**Finding the biaxial strain in the (001) plane that gives TaNbNi12Mo2 (Pmm2) a chosen volume per atom**

Here the biaxial strain in the (001) plane serves as the setting to be tuned. The goal is a volume per atom of 11.09 Å³ for TaNbNi12Mo2 (Pmm2), within 0.01 Å³, as calculated with LDA in VASP 6.6.1. The search is restricted to -2.25, -1.5, -0.75 and 0 %, since runs are possible at these settings alone.

The search begins at 0 %, which gives 11.36 Å³. The value obtained so far was too high. It is known that stretching a crystal usually gives it more volume. The next run therefore used -1.5 %, on the side this points to. It gave 11.18 Å³. Drawing a straight line through the last two points places the target near -2.25 %. At -2.25 %, the nearest setting, the result is 11.09 Å³. The target was 11.09 Å³, and this result lies within the tolerance. The search therefore ends.